The question here is which of 10 crystals that contain carbon has a transverse speed of sound of 3.6 km/s, within 0.1 km/s. The transverse speed of sound was calculated with GFN1-xTB in tblite 0.8.0, for one candidate at a time.

The mean atomic mass of every candidate is known in advance and is listed below.

```
candidate,mean atomic mass (u)
TaSi4C5 (Cm),35
HfTi3C2N2 (Pmmm),47
NbSi3Ge3C (R3m),51
Si4GeC5 (Cm),25
Ge4C (I-4m2),61
Ge3C (P-4m2),57
TaSi3Ge2C2 (P3m1),54
Si3Ge2PbC2 (P3m1),58
Si9Sn2C (P3),42
Ti5C2N3 (R-3m),31
```

For crystals that contain carbon, earlier results indicate that the transverse speed of sound is mostly lower where the mean atomic mass is higher. The choice of candidates follows this trend.

For the first candidate, Ti5C2N3, the calculation yields a transverse speed of sound of 4.6 km/s. This is above the target, so we turned to Si9Sn2C, whose mean atomic mass of 42 u is higher. Its result is 3.6 km/s. With this result, the crystal is identified after two runs.